Using PBE in the unnamed plane-wave code, I searched for the isotropic strain that gives GaN (wurtzite) a volume per atom of 12.6 Å³, within 0.1 Å³. Runs were possible only at 0, +1.3, +1.47 and +2.32 %, so the answer is limited to these settings.

Starting at 0 %, I get 11.8 Å³. The value so far is too low. Since a stretched lattice has more volume per atom, I moved to +1.3 %, which gave 12.2 Å³. A linear estimate from the last two runs puts the target near +2.60 %, so I run at +2.32 %, the closest available setting. It gives 12.6 Å³. This falls within the tolerance, so I ended the search.

The table below lists all runs described above, in the order I made them.

| strain (%) | volume per atom (Å³) |
|---|---|
| 0 | 11.8 |
| 1.3 | 12.2 |
| 2.32 | 12.6 |